Using LDA in VASP 6.6.1, we calculate the density of 11 crystals of space group P4/mmm one by one until a value of 17.4 g/cm³, within 0.4 g/cm³, is found.

Below, each candidate is listed with its known mean atomic mass.

```
candidate  mean atomic mass (u)
Ti3Co2Cu                     54
Mg2ZrHfO6                    41
Re5Mo3                      152
Mg2ZnCdO4                    36
Fe2Pd9Pt                    105
TaAl2W                      105
Ge4Se3S                      70
Sr6SnPbO2                    88
HfTa2Fe                     149
AlCu                         45
BaMnSO2                      51
```

For crystals of space group P4/mmm, earlier results indicate that the density is mostly higher where the mean atomic mass is higher. This trend guides the search.

For AlCu, the first candidate, the density comes out as 5.9 g/cm³.

Being below the target, the result calls for a higher mean atomic mass. The next candidate, Re5Mo3 at 152 u, gives 17.1 g/cm³.

This crystal is therefore the one sought, found after two runs.